# Locating a wanted maximum zone-centre phonon frequency without LO shift among crystals of four elements

Calculations with PBEsol in the unnamed code search 13 crystals of four elements for a maximum zone-centre phonon frequency without LO shift of 661.3 cm⁻¹, within 30.0 cm⁻¹, one candidate at a time. The following table reports the mean nearest-neighbour distance of each candidate as known from earlier calculations.

| candidate | mean nearest-neighbour distance (Å) |
|---|---|
| AlInCdO4 (R3m) | 1.9947 |
| ZnCu2GeSe4 (I-4) | 2.3864 |
| KNaNb2O6 (R3m) | 2.0464 |
| Mg2AlAuTe4 (I-42m) | 2.6804 |
| Sn6Te2Se3S (P3m1) | 2.9897 |
| Ti2TaSi4Ge2 (C222) | 2.5579 |
| SrPtS2O (Cmcm) | 2.3740 |
| HfVCN (R3m) | 2.1371 |
| GaInSbN (R3m) | 2.1810 |
| ZrTaNb2N4 (P4mm) | 2.2003 |
| K2GaBO4 (F-43m) | 1.9292 |
| KIn2TlC2 (P-6m2) | 2.5490 |
| HfTi2NiSi4 (Pm) | 2.4153 |

Earlier results indicate that, within crystals of four elements, the maximum zone-centre phonon frequency without LO shift is mostly lower where the mean nearest-neighbour distance is larger. This trend guides the selection. The first candidate is SrPtS2O, and its maximum zone-centre phonon frequency without LO shift is 544.5 cm⁻¹. Too low, so we pick a crystal with a smaller mean nearest-neighbour distance. The choice is ZrTaNb2N4, at 2.2003 Å, which gives 589.5 cm⁻¹. Since the value is too low, the search moves to HfVCN, whose mean nearest-neighbour distance is smaller at 2.1371 Å. Its result is 684.4 cm⁻¹. This crystal is the one the search looks for, so the search ends.